The aim is to find, among 11 crystals of space group R-3, one with a volume per atom of 23.8 Å³ within 0.1 Å³. Candidates are calculated one by one using CHGNet 0.3.0 in the chgnet package.

The mean atomic mass of each candidate is already known and is listed below.

| candidate | mean atomic mass (u) |
|---|---|
| CuSnF6 | 37.03 |
| In2S3 | 65.16 |
| Mn3TeO6 | 38.84 |
| Mn3SO6 | 29.29 |
| MgGeO3 | 28.99 |
| Na2TaOsO6 | 51.32 |
| Mn3SeO6 | 33.98 |
| MnSnO3 | 44.33 |
| ZnGeO3 | 37.20 |
| La2ZnNiO6 | 49.79 |
| CuGeO3 | 36.83 |

Among crystals of space group R-3, a higher mean atomic mass has mostly gone with a larger volume per atom in earlier results. The search uses this to decide which candidate to try.

For the first candidate, Na2TaOsO6, the result is 11.9 Å³. The last result is short of the target, so the search moves to In2S3, which has a higher mean atomic mass (65.16 u). It returns 23.8 Å³. That matches the target within the tolerance, and the search stops.